# Searching crystals that contain gallium for a target estimated Vickers hardness

Among 17 crystals that contain gallium, we searched for one with an estimated Vickers hardness of 6.3 GPa, within 0.2 GPa, calculating the estimated Vickers hardness with PET-MAD-S 1.6 in UPET 0.3.1 for one candidate at a time.

Prior calculations supplied the mean nearest-neighbour distance for the candidates, which is tabulated as follows.

```
candidate,structure,mean nearest-neighbour distance (Å)
Ga2InP3,P3m1,2.3865
Al6GaAs6P,Cm,2.4353
GaIn3N4,Pm,2.0626
AlGa5As3N3,Pm,2.1197
Al2GaIn2Sb3As2,Pm,2.5989
Al5GaSb4As2,Pm,2.5404
GaIn2As3,Imm2,2.5204
Ga2In4Sb3As3,Cm,2.6138
Ga3Sb2As,Imm2,2.5300
GaIn3As4,P-43m,2.5440
Ga2B3N5,Cm,1.6358
Al2GaInSbAs3,P1,2.5073
Ga2In2SbAs3,Pmm2,2.5512
Al2GaInSb4,Amm2,2.6861
Ga5In2As7,Cm,2.4775
Ga4In4As3P5,P1,2.4437
GaAlP2,P3m1,2.3647
```

For crystals that contain gallium, earlier results indicated that the estimated Vickers hardness was mostly lower when the mean nearest-neighbour distance was larger. The choice of candidates followed this trend.

1. We began with GaAlP2, which gave 7.4 GPa.
2. The value lay above the target, and the search moved to a larger mean nearest-neighbour distance. The candidate Ga2InP3, with a mean nearest-neighbour distance of 2.3865 Å, gave 6.3 GPa.

This crystal was therefore identified as the one sought, and the search ended after two runs.